## Crystals that contain molybdenum selected by elastic constant C44

Among 13 crystals that contain molybdenum, one with an elastic constant C44 of 202 GPa within 7 GPa is sought. Candidates are calculated one after another using PBEsol in the unnamed code. From earlier calculations, the candidates have the following values of formation energy.

\begin{tabular}{lrr}
\hline
candidate & structure & formation energy (eV/atom) \\
\hline
TaNbMo2 & P4/mmm & -0.160 \\
V3Mo2 & R-3m & -0.118 \\
VMo2SiC4 & P3m1 & 0.281 \\
Pt2WMo & P4/mmm & -0.245 \\
TaWMo2 & Heusler & -0.138 \\
MoN & P6\_3/mmc & -0.596 \\
TaWMo2N2 & P4mm & -0.569 \\
TaVMoP3 & P-6 & -0.897 \\
NbVMo2 & P4/mmm & -0.089 \\
TiNiWMo & F-43m & -0.059 \\
AgMo3 & Pm-3n & 0.366 \\
IrMo7 & Pm-3 & -0.025 \\
TaMo3N4 & P-3m1 & -0.717 \\
\hline
\end{tabular}

Among crystals that contain molybdenum, a higher formation energy has in earlier results mostly gone together with a lower elastic constant C44, and the selection follows this relation.

AgMo3 is taken first and gives 38 GPa.

This is too low, so a crystal with a lower formation energy is taken next: TaWMo2N2, whose formation energy is −0.569 eV/atom. It gives 143 GPa.

A result below the target calls for a crystal with a lower formation energy. The next candidate, TaVMoP3 (−0.897 eV/atom), gives 204 GPa.

The result matches the target of 202 GPa within the tolerance, so this is the crystal that was looked for.